### Finding the pressure that gives GaSb (P4/mmm) its target lattice parameter a

This memo tracks a search: for GaSb (P4/mmm), what pressure brings the lattice parameter a to 3.2020 Å within 0.0030 Å? Each run uses PBEsol in VASP. Keep in mind that the calculations can only be done at 0, 1.5, 3 and 6 GPa.

At 0 GPa, the first result is 3.2252 Å. So far the result is too high. We know that pressure usually shortens the lattice parameters, so that points to 1.5 GPa as the next setting. It gives 3.2027 Å. That result is within the tolerance, which wraps up the search after two runs.